## Target maximum zone-centre phonon frequency without LO shift in crystals that contain tin: candidate search

The question is which of 12 crystals that contain tin reaches a maximum zone-centre phonon frequency without LO shift of 407.5 cm⁻¹ within 20.0 cm⁻¹. Calculations with MACE-MPA-0 in MACE address one candidate at a time.

Previously calculated volumes per atom of the candidates are as follows.

| candidate | volume per atom (Å³) |
|---|---|
| HgSnPb2Te4 (P2/m) | 33.0 |
| Ba4Zr5SnO15 (Cmmm) | 15.3 |
| Ba2ZrSnO6 (Fm-3m) | 15.0 |
| Si4Ge2SnC3 (P3m1) | 14.9 |
| Si7Sn (P-43m) | 22.2 |
| SnC (wurtzite) | 16.3 |
| HfSn2Pb3O9 (Cmmm) | 14.1 |
| ZnSnO2 (C2/m) | 14.1 |
| Zn4SnO5 (Imm2) | 13.6 |
| TiSnO3 (Imma) | 12.4 |
| Sn3CO8 (C2) | 12.9 |
| SnSbO4 (I-4m2) | 14.9 |

Earlier results for crystals that contain tin show that those with a larger volume per atom mostly have a lower maximum zone-centre phonon frequency without LO shift. This guides the choice of candidates.

First candidate: Si4Ge2SnC3. Its maximum zone-centre phonon frequency without LO shift is 797.8 cm⁻¹. A candidate with a larger volume per atom should bring the value down. The next one is Si7Sn, whose volume per atom is 22.2 Å³, and it gives 418.2 cm⁻¹. This crystal satisfies the search for 407.5 cm⁻¹. Total: two runs.